Using r2SCAN calculations in VASP 6.6.1, one crystal at a time, we look among 13 films with (11-20) faces for an ionisation energy of 5.32 eV, within 0.10 eV. The band gap of every candidate is already known from earlier calculations, and the values are collected in the following table.

| candidate | crystal structure | film | band gap (eV) |
|---|---|---|---|
| MgHg2S3(11-20) | P3m1 | 8.2 Å | 1.679 |
| Hg2SeS(11-20) | P3m1 | 4.2 Å | 1.595 |
| MgCdSeS(11-20) | P3m1 | 4.2 Å | 3.249 |
| GaInF6(11-20) | R-3 | 5.2 Å | 4.610 |
| Cs2O(11-20) | R-3m | 14.4 Å | 1.107 |
| ZnCdTeSe(11-20) | R3m | 4.3 Å | 2.491 |
| Cd2TeSe(11-20) | P3m1 | 4.4 Å | 2.581 |
| GaP(11-20) | wurtzite | 7.7 Å | 2.029 |
| GaAlAs2(11-20) | R3m | 10.0 Å | 1.090 |
| CdSiTeC(11-20) | R3m | 5.8 Å | 0.891 |
| CsCd4P3(11-20) | R-3m | 6.5 Å | 0.526 |
| Al3GaInP5(11-20) | R3m | 3.9 Å | 2.472 |
| KBrO3(11-20) | R3m | 5.9 Å | 4.941 |

Among films with (11-20) faces, earlier results show that a larger band gap mostly goes with a higher ionisation energy. This trend helps us decide which candidate to try next.

The search opens with GaP(11-20), whose ionisation energy is 5.78 eV. Since the result is too high, we choose MgHg2S3(11-20), whose band gap of 1.679 eV is smaller. The calculation gives 6.11 eV. The step to MgHg2S3(11-20) went against the rule of thumb and away from the target. The band gap alone does not settle the matter, so we go on. We are above the target and therefore move to a smaller band gap. For GaAlAs2(11-20), at 1.090 eV, we find 5.38 eV. With this result the search ends, since the crystal matches the target of 5.32 eV.